This search looks among 9 crystals that contain tin for one whose band gap is 1.7 eV within 0.1 eV, calculating candidates one by one with r2SCAN0 in the unnamed plane-wave code.

The volume per atom of each candidate is known from earlier calculations and is listed in the following table.

```
candidate         volume per atom (Å³)
Cs2Sn2O3 (R-3m)                   25.7
ZnCu2SnSe3S (Cm)                  22.2
GeSn4Te5 (R-3m)                   30.8
HfSnO4 (I4_1md)                   12.1
TiSnO4 (I4_1md)                   11.0
ZnAg2SnSe3S (Cm)                  25.3
SnO2 (rutile)                     11.8
ZnCuAgSnS4 (I-4)                  21.3
ZnAu2SnSe3S (Cm)                  24.9
```

The choice of candidates was guided by earlier results for crystals that contain tin, in which a larger volume per atom mostly came with a smaller band gap. The first calculation, for SnO2, yields 4.4 eV. With the result too high, the search moves to ZnAu2SnSe3S, whose volume per atom of 24.9 Å³ is larger, and obtains 1.4 eV. A straight line through the last two results puts the target at a volume per atom of about 23.6 Å³. Of the remaining candidates, ZnCu2SnSe3S comes closest (22.2 Å³), and it gives 1.7 eV. This is the crystal that was sought, and the search ends here.